**Determination of the biaxial strain in the (001) plane that yields a prescribed density in Mg2ZnCdSeS3 (Cm)**

The biaxial strain in the (001) plane at which the density of Mg2ZnCdSeS3 (Cm) reaches 3.659 g/cm³, within 0.005 g/cm³, is sought here by calculations with PBEsol in GPAW 26.7.0. The settings considered here are restricted to -2.4, -1.2, 0, +1.2 and +2.4 %.

A first calculation at 0 % gives 3.630 g/cm³. It is known that stretching a crystal usually lowers its density. With the current value too low, the calculation was therefore repeated at -2.4 %, which yielded 3.689 g/cm³. From a straight line through the two most recent results, the target is expected at about -1.2 %. The run is made at -1.2 %, the nearest available setting, and gives 3.658 g/cm³. The target is thus reached within the tolerance, and the search was completed after three runs.